**Adjusting share of Zr replaced by Ti to reach a set lattice parameter c for Zr (hcp)**

Task: find the share of Zr replaced by Ti at which the lattice parameter c of Zr (hcp) reaches 5.1883 Å, within 0.0300 Å. Calculations use PBE in VASP 6.6.1. The available settings are limited to 0, 25, 50, 75 and 100 %, and no runs are possible in between.

A first run at 50 % gives a value of 4.9264 Å. The result lies below the target. A second run at 100 % is made to find the direction and yields 4.6415 Å. By a linear estimate the target lies at about 4 %. The nearest setting, 0 %, is run next and gives 5.1673 Å. This meets the target: at 0 % the value is 5.1673 Å, after three runs.